Choice of a crystal with a prescribed minimum direct gap from films that contain lead

Among 11 films that contain lead, one with a minimum direct gap of 1.3 eV, within 0.1 eV, was sought by calculating candidates in sequence with CP2K and LDA.

The mean nearest-neighbour distance of each candidate is known from earlier calculations and is listed in the following table.

| candidate | crystal structure | film | mean nearest-neighbour distance (Å) |
|---|---|---|---|
| Pb2SeS(11-20) | R3m | 4.2 Å | 2.687 |
| SnPbTeSe(11-20) | R3m | 6.6 Å | 2.755 |
| SnPb4Se5(010) | R-3m | 8.6 Å | 2.790 |
| Sn2PbSe3(001) | – | 9 Å, Sn at the surface | 2.872 |
| Ge2PbSe3(001) | – | 9 Å, Ge at the surface | 2.763 |
| Ge3Pb2Te5(11-20) | – | 10 Å, Pb at the surface | 2.813 |
| SnPb2S3(100) | Immm | 8.3 Å | 2.638 |
| Pb4SeS3(10-10) | R-3m | 6.1 Å | 2.668 |
| PbS(001) | rock salt | 17.5 Å | 2.732 |
| CdPbSeS(11-20) | R3m | 4.0 Å | 2.562 |
| SiGe2Pb(11-20) | P3m1 | 8.3 Å | 2.430 |

For films that contain lead, earlier results indicate that the minimum direct gap is mostly smaller where the mean nearest-neighbour distance is larger. I chose the candidates accordingly.

I began with Pb2SeS(11-20), which gave 1.7 eV. To bring the value down, I chose Ge2PbSe3(001), whose mean nearest-neighbour distance is larger at 2.763 Å. Its result was 0.6 eV. From the last two results, a linear estimate pointed to a mean nearest-neighbour distance of about 2.715 Å. Among the remaining candidates, PbS(001) was closest, with 2.732 Å, and its result was 0.8 eV. The search produced no crystal with the desired property. The closest value, 1.7 eV, was obtained for Pb2SeS(11-20). According to the computed results and the selection rule, a suitable crystal should have a mean nearest-neighbour distance between 2.687 Å and 2.732 Å, but none of the candidates still untried has a mean nearest-neighbour distance in that range.